Among 8 crystals that contain bromine, the aim was a minimum direct gap of 2.17 eV to within 0.10 eV. Each candidate was calculated in turn with WC in Quantum ESPRESSO.

Each candidate's formation energy, taken from earlier calculations, is given in the table.

```
candidate	structure	formation energy (eV/atom)
NaBr	rock salt	-1.67
NaAgBrF	R3m	-1.34
NaAgIBr	R3m	-0.92
KBr	rock salt	-1.85
AgBr	rock salt	-0.37
NaAgBrCl	R3m	-1.06
RbBr	rock salt	-1.86
CsBr	rock salt	-1.91
```

Earlier results for crystals that contain bromine showed that those with a higher formation energy mostly had a smaller minimum direct gap, and this guided the choice. First, RbBr was calculated and gave 4.28 eV. Since the result was too high, we chose NaAgBrCl, with a higher formation energy of −1.06 eV/atom. It gave 2.17 eV. This was the crystal being looked for, and the search ended there.